The search covers 11 crystals that contain vanadium and seeks a net spin moment per atom of 0.33 μB, within 0.01 μB. The net spin moment per atom of each candidate is calculated separately with optB88-vdW in SIESTA. The geometries had been optimized with PBE+D3(BJ) prior to the calculations reported here.

Earlier calculations give the density of states near the Fermi level of each candidate, listed in the following table.

| candidate | structure | DOS within 0.2 eV of the Fermi level (states/eV per atom) |
|---|---|---|
| VInTe2Se2 | P-6m2 | 0.59 |
| ZrHfVTe6 | P3m1 | 0.49 |
| VInSe2S2 | P-6m2 | 0.66 |
| HfVSnTe6 | P3m1 | 0.59 |
| HfTaVTe6 | P3m1 | 0.61 |
| VMoSe2S2 | P-6m2 | 0.39 |
| VWSeS3 | P3m1 | 0.39 |
| HfVPtTe6 | P3m1 | 0.50 |
| HfTiVTe6 | P3m1 | 0.51 |
| VAsBr | P3m1 | 0.71 |
| VPBr | P3m1 | 0.72 |

Among crystals that contain vanadium, a higher density of states near the Fermi level mostly goes with a larger net spin moment per atom, according to earlier results. The search makes use of this. The first candidate is HfTaVTe6, with a net spin moment per atom of 0.14 μB. This result is too low, so the next candidate has a higher density of states near the Fermi level: VPBr, with 0.72 states/eV per atom. It gives 0.33 μB. This crystal matches the target 0.33 μB, so the search stops here after two runs.